The question was at which biaxial strain in the (001) plane the volume per atom of NiSi (Pmmn) reached 11.954 Å³, within 0.020 Å³. We answered it with PBE calculations in VASP. The available settings were -0.75, 0, +0.75 and +1.5 %. No others could be used.

First we tried 0 %. That gave 11.701 Å³.

The current value was too low. The next step followed from the fact that stretching a crystal usually gives it more volume. We chose +1.5 %. It gave 11.957 Å³.

That met the tolerance. The search was over after two runs.